Which biaxial strain in the (001) plane brings the volume per atom of HfNi2Si2 (I4/mmm) to 13.34 Å³? We accept anything within 0.02 Å³. To find out, we run PET-OMat-S in UPET. Nothing between the listed points is computed. The available settings are -1.6, -0.8, 0, +0.8 and +1.6 %.

The search begins at 0 %, which gives 13.53 Å³. Right now we are too high. From physics, stretching a crystal usually gives it more volume. So the next run should use -0.8 %. That run gives 13.45 Å³. Use the last two points for a linear estimate. That gives about -1.90 %. The available setting nearest to it is -1.6 %, with 13.35 Å³. This is close enough to 13.34 Å³. We are done, after three runs.